The question is which biaxial strain in the (001) plane brings the volume per atom of Sr6ZnRu2O12 (C2/m) to 14.430 Å³, within 0.020 Å³. Calculations with PBE in Quantum ESPRESSO 7.5 answer it. The set of possible settings is limited to 0, +0.75, +1.5 and +2.25 %.

Starting at 0 % yields 14.059 Å³. So far the result is too low. Since stretching a crystal usually gives it more volume, the next setting is +1.5 %. It gave 14.310 Å³. A straight line through the last two runs reaches the target near +2.22 %. The nearest available setting is +2.25 %. It gives 14.439 Å³. The value falls inside the tolerance. The search took three runs in all.